# A search among point defects in crystals that contain aluminium for a prescribed maximum gap near the Fermi level

Using VASP 6.6.1 at the PBEsol level, we calculate the maximum gap near the Fermi level of 12 point defects in crystals that contain aluminium one at a time until a value of 3.4 eV, within 0.1 eV, is found.

For each candidate, the distance to the site's neighbours is already available from earlier calculations and is reported below.

```
candidate    crystal structure                      defect  mean distance to neighbours (Å)
AlGa5As2P4                P3m1                       5% Zn                            2.349
Al3InSbP3                 Pmm2  Sn-doped, cell of 32 atoms                            2.560
NbAlO4                    C2/m                      25% Sn                            2.061
Al5Sb2P3                 I-4m2                      20% Zn                            2.384
AlInO3                     R32                     16.7% N                            2.062
AlInAsP                   P3m1  Mg-doped, cell of 36 atoms                            2.556
AlGa3In2N6                P3m1                    8.33% Cd                            2.180
AlGa2P3                   Imm2                     6.67% S                            2.437
AlSb               zinc blende  In-doped, cell of 32 atoms                            2.796
AlGa3Sb4                  Pmm2  Sn-doped, cell of 32 atoms                            2.618
ZnAl2O4                 spinel  Sb-doped, cell of 28 atoms                            2.151
Al2GaIn2Sb5               Imm2  Cd-doped, cell of 30 atoms                            2.762
```

The choice of candidates is guided by the observation, from earlier results for point defects in crystals that contain aluminium, that a larger distance to the site's neighbours tends to coincide with a smaller maximum gap near the Fermi level.

1. The search starts with Sb-doped ZnAl2O4, yielding 2.2 eV.
2. With the value too low, a smaller distance to the site's neighbours is sought, and NbAlO4 with 25% Sn (2.061 Å) is selected. It returns 3.4 eV.

This crystal therefore meets the criterion of 3.4 eV, and the search concludes after two runs.